This search looks for a crystal with a transverse speed of sound of 3.05 km/s, within 0.07 km/s, among 9 crystals that contain fluorine. Each candidate in turn gets a SevenNet-l3i5 calculation in SevenNet 0.13.0.

The mean atomic mass of each candidate is already known and appears in the table below.

| candidate | structure | mean atomic mass (u) |
|---|---|---|
| SrHfO2F2 | R3m | 56.02 |
| NbTeF2 | P4/mmm | 64.63 |
| CoF2 | P4_2/mnm | 32.31 |
| RbKCa2F6 | Fm-3m | 31.87 |
| CaPbF4 | R-3m | 53.88 |
| Al2GaF9 | P4/mmm | 24.56 |
| ZnCd3F8 | Cmmm | 46.22 |
| Al2Cl5F | I4/mmm | 31.28 |
| InSbF6 | R-3 | 43.82 |

Earlier results for crystals that contain fluorine show that those with a higher mean atomic mass mostly have a lower transverse speed of sound. This guides the choice of the next candidate.

The first candidate is CoF2, with a transverse speed of sound of 2.41 km/s.

To bring the result up toward the target, we choose a lower mean atomic mass: Al2GaF9 with 24.56 u, giving 4.64 km/s.

A straight line through the last two results puts the target at a mean atomic mass of about 30.09 u. Of the remaining candidates, Al2Cl5F comes nearest (31.28 u) and gives 3.84 km/s.

The result lies above the target. We move to a higher mean atomic mass and take RbKCa2F6 (31.87 u), which yields 3.02 km/s.

The search therefore ends with this crystal as the one sought.